At which share of Al replaced by Ga does the lattice parameter a of AlH3 (Fd-3m) come to 9.2390 Å, within 0.0100 Å? Calculations with r2SCAN in GPAW 26.7.0 answer this. Runs are available only at the following settings: 0, 25, 50, 75 and 100 %.

The first run, at 0 %, gives 9.0007 Å.

Result of the first run, made at an extreme setting: too low. This leaves settings on one side only. 50 % is run next and gives 9.1423 Å.

The last two runs, joined by a straight line, give an estimate of about 84 %. The next run is at 75 %, the nearest setting available, and gives 9.2068 Å.

The result moved toward the target but did not reach it, so the search continues to 100 %, which gives 9.2652 Å.

The results for the adjacent settings 75 % and 100 % enclose 9.2390 Å, yet each lies outside the tolerance. The closest result belongs to 100 % and amounts to 9.2652 Å. Joining the two results by a straight line gives an estimate of about 89 % for the target.

The table below lists every run described above, in order of execution.

| share replaced (%) | a (Å) |
|---|---|
| 0 | 9.0007 |
| 50 | 9.1423 |
| 75 | 9.2068 |
| 100 | 9.2652 |